Out of 10 crystals that contain aluminium, which one has a band gap of 3.2 eV (within 0.1 eV)? To find out, we calculated the band gap for the candidates one after the other, using LDA in VASP 6.6.1. Earlier calculations give us the formation energy of each candidate, listed in the following table.

| candidate | formation energy (eV/atom) |
|---|---|
| AlGaS3 (R3c) | −0.942 |
| BaHfAl2O6 (R32) | −3.353 |
| Sc3Al3In5BN12 (P31m) | −0.980 |
| Cr2AlC (P6_3/mmc) | −0.238 |
| Al6CoCu (P-6m2) | −0.187 |
| TiAl2Mo3C2 (P3m1) | −0.405 |
| ScAl2N3 (Cm) | −1.761 |
| Zn2AlInO5 (P6_3/mmc) | −2.255 |
| Nb3AlNiMo3 (Pmm2) | −0.097 |
| AlGaInN3 (P2_1) | −0.909 |

Earlier results for crystals that contain aluminium show that those with a higher formation energy mostly have a smaller band gap. We used this to guide which candidate to try.

We started with Sc3Al3In5BN12, which gives 1.1 eV. This is lower than we want, so we went to Zn2AlInO5, whose formation energy of −2.255 eV/atom is lower. We get 1.7 eV. The result is too low. BaHfAl2O6, with a formation energy of −3.353 eV/atom, is a candidate with a lower formation energy, and it gives 3.2 eV. So this is the crystal we were looking for.